Among 15 crystals that contain zinc, a crystal with an effective hole mass of 0.236 mₑ within 0.050 mₑ is sought. The candidates are calculated one after another with r2SCAN in VASP. The calculations were carried out on structures that had already been relaxed with PBEsol.

Values of the band gap are available from earlier calculations for all candidates and are collected in the table below.

| candidate | structure | band gap (eV) |
|---|---|---|
| Mg2ZnCdS4 | Pm | 3.0 |
| ZnAl2S4 | spinel | 2.9 |
| ZnH2SO5 | P-1 | 5.2 |
| Mg2ZnCdSO3 | Pm | 1.2 |
| ZnIn2Te2Se2 | C2 | 1.1 |
| MgZn2Se3 | I-4m2 | 2.3 |
| MgZnCd2Te4 | P-42m | 1.8 |
| Mg2Zn4Te3Se3 | P3m1 | 1.2 |
| Na2ZnSnO4 | C222_1 | 2.2 |
| LiZnPTe2Se2 | C2 | 1.1 |
| Sc2ZnO4 | R3m | 3.2 |
| MgZn5O6 | R3 | 1.7 |
| Mg2ZnCdTe4 | Cm | 2.0 |
| Mg2ZnCdS2O2 | Pm | 1.9 |
| Mg3ZnTe4 | Cm | 2.2 |

For crystals that contain zinc, it is known from earlier results that the effective hole mass is mostly larger where the band gap is larger. This relation served as a guide in the search. The search is begun with Na2ZnSnO4, giving 1.449 mₑ. To lower the result, a crystal with a smaller band gap is selected: ZnIn2Te2Se2 (1.1 eV). Its calculation yields 0.214 mₑ. This crystal meets the target within the tolerance and is thus the one being looked for.